Biaxial strain in the (0001) plane as a route to a target band gap in MoTeSe (P-3m1)

For MoTeSe (P-3m1), the aim is a band gap of 0.340 eV, within 0.007 eV, and the biaxial strain in the (0001) plane needed for it is sought through calculations with PBEsol in Elk. Before these calculations, the structures were relaxed with another method, PBE+D3(BJ). Runs could be performed at -3.6, -2.4, -1.2 and 0 % and at no other settings.

The search begins at 0 %, which gives 0.297 eV. With the first run placed at the extreme end of the range and its result too low, the search could only move in one direction. -1.2 % was therefore tried next, giving 0.338 eV. The result falls within the tolerance, which concluded the search.